**Searching among crystals of space group P6/mmm for a target density**

Which of 10 crystals of space group P6/mmm has a density of 10.62 g/cm³, within 0.20 g/cm³, is settled here by calculating the candidates one after another with r2SCAN in the unnamed code. Each candidate's mean atomic mass is known in advance, as the following table shows.

```
candidate  mean atomic mass (u)
Bi                        209.0
LaCd3Co2                   99.0
CoSn                       88.8
La                        138.9
Zr                         91.2
Ca                         40.1
TiB2                       23.2
Hg3S                      158.5
As2Se                      76.3
ZrSi2                      49.1
```

The choice of the next candidate draws on earlier results for crystals of space group P6/mmm: there, a higher mean atomic mass mostly accompanies a higher density.

For ZrSi2, the first candidate, the density comes out as 4.92 g/cm³.

With the value too low, Hg3S follows, having a higher mean atomic mass of 158.5 u. It gives 7.60 g/cm³.

The result is too low, so the next candidate should have a higher mean atomic mass: Bi, at 209.0 u, which gives 11.01 g/cm³.

After three runs, the search ends without a match. Going by the results so far and the rule that guided the search, the wanted crystal should have a mean atomic mass between 158.5 u and 209.0 u, yet none of the untried candidates falls in that range. The closest result was that of Bi, with 11.01 g/cm³.